Finding the strain along [0001] under uniaxial stress that gives In8AsP7 (R3) a chosen volume per atom

For In8AsP7 (R3), we look for the strain along [0001] under uniaxial stress that gives a volume per atom of 23.09 Å³ within 0.02 Å³. The volume per atom is calculated with PBEsol, using GPAW. Runs can be done at -3.6, -2.4, -1.2 and 0 %, and at no other setting.

Starting at 0 %, the calculation gives 23.21 Å³. At this point the result is too high. It is known that stretching a crystal usually gives it more volume. Applying this, the next setting is -2.4 %, and the run gives 22.97 Å³.

A linear estimate from the last two runs puts the target near -1.2 %. We use the closest available setting, -1.2 %. It gives 23.09 Å³. This is within the tolerance, so the search ends.